Calculations with LDA in VASP are used to find which of 12 crystals of space group R3 has a band gap of 3.11 eV to within 0.20 eV, treating one candidate at a time. The mean nearest-neighbour distance of each candidate is known from earlier calculations and is listed below.

\begin{tabular}{lr}
\hline
candidate & mean nearest-neighbour distance (Å) \\
\hline
MgSnBi2O6 & 2.0877 \\
Cd6TeSe5 & 2.6214 \\
LuGaIn2O6 & 2.0360 \\
BaSr2Al3Si3H3 & 2.1119 \\
Fe4Si3C & 2.0582 \\
MgZnSi2O6 & 1.8047 \\
MgHfBi2O6 & 2.0852 \\
Co3IrSi4 & 2.3123 \\
Hg6TeSe5 & 2.6446 \\
Zn6TeSe5 & 2.4305 \\
GaIn6P7 & 2.4578 \\
ScAl2GaO6 & 1.8866 \\
\hline
\end{tabular}

Earlier results for crystals of space group R3 show that those with a larger mean nearest-neighbour distance mostly have a smaller band gap. This guides the choice of candidates.

The search starts with GaIn6P7, for which the calculation gives 0.73 eV. The result lies below the target. Moving to a smaller mean nearest-neighbour distance, the next candidate is MgSnBi2O6 (2.0877 Å), which gives 3.00 eV. The result matches the target of 3.11 eV within the tolerance, so this crystal is the one sought, found after two runs.